## Which of the crystals that contain nickel has the transverse speed of sound we want?

In this exercise I search 16 crystals that contain nickel for a transverse speed of sound of 2.713 km/s, within 0.050 km/s, calculating one candidate at a time with PBEsol in VASP 6.6.1.

Here is the mean nearest-neighbour distance of each candidate, as known from previous calculations.

| candidate | mean nearest-neighbour distance (Å) |
|---|---|
| CoNi2Pt3 (P4/mmm) | 2.6062 |
| InNi2Cu (P4/mmm) | 2.5969 |
| Al2NiCu (Heusler) | 2.5150 |
| FeNi6Pt (Fm-3m) | 2.5107 |
| ScHfNi4Si4 (Cmmm) | 2.3713 |
| Sc4NiPd3Sb4 (P-43m) | 2.6631 |
| Lu3YNi4Sb4 (P-43m) | 2.6815 |
| Sc2Ni3S2 (R-3m) | 2.2969 |
| TaAl3Ni2 (P4/mmm) | 2.5319 |
| Ba2NiMoO6 (Fm-3m) | 2.1248 |
| LaNi2Si2 (I4/mmm) | 2.4874 |
| Co3Ni (Cu3Au type) | 2.4481 |
| Ni3Pd (Pmmm) | 2.4567 |
| NiTe2 (Pa-3) | 2.5992 |
| Nb2NiSi2 (Immm) | 2.4076 |
| InNiSb (half-Heusler) | 2.6796 |

In earlier results for crystals that contain nickel, the mean nearest-neighbour distance and the transverse speed of sound mostly move in opposite directions: a larger mean nearest-neighbour distance usually means a lower transverse speed of sound. I let this guide the search.

1. For Nb2NiSi2, the first candidate, I get a transverse speed of sound of 4.327 km/s.
2. Since the value is too high, I move to Lu3YNi4Sb4, whose mean nearest-neighbour distance is larger at 2.6815 Å. The result is 2.671 km/s.

This is the crystal I was after, which ends the search.